Problem: at which biaxial strain in the (100) plane does the strain normal to the plane of SrNiSnH (P4/nmm) reach -1.307 %, within 0.100 %? I answer this with LDA calculations in VASP. The settings available to me are -2.4, -1.2, +1.2 and +2.4 %, and nothing in between.

Starting at -2.4 %, I get 1.436 %.
With the value too high, I use the fact that a crystal that is stretched in a plane usually gets thinner across it and pick +1.2 % next. This gives -0.660 %.
A straight line through the last two runs reaches the target at about +2.3 %. The nearest available setting is +2.4 %, which gives -1.360 %.
That is close enough to the target of -1.307 %, and I stop.